### Share of Br replaced by I as a control on the static permittivity of MgBr2 (CdI2 type)

Goal: a static permittivity of 7.3 for MgBr2 (CdI2 type), within 0.1, by choice of share of Br replaced by I. The runs are done with PBE+D3(BJ) in VASP. The calculations can be set up for the following settings and no others: 0, 37.5, 62.5, 87.5 and 100 %.

A first run at 100 % returns 7.5.
The first result, taken at an end of the range, was too high. This leaves only one direction open. Running with 87.5 % gives 7.3.
The result lies within the tolerance, and the target of 7.3 is met after two runs.